Finding the share of Ru replaced by Os that gives TaRu (Imma) a chosen volume per atom

Our task is to find the share of Ru replaced by Os for which the volume per atom of TaRu (Imma) comes to 16.112 Å³, allowing a deviation of 0.008 Å³. The calculations are done with r2SCAN in VASP. Runs were not possible at arbitrary settings. We could use 0, 25, 50, 75 and 100 % and no others.

We begin at 25 % and obtain 15.989 Å³. We are below the target. To learn which way to go, we need a second run, and at 75 % it gives 16.070 Å³. The last step went the right way, but not far enough, so we go further, to 100 %. This gives 16.107 Å³. That is close enough to the target of 16.112 Å³, and no further runs were needed. In total the search took three runs.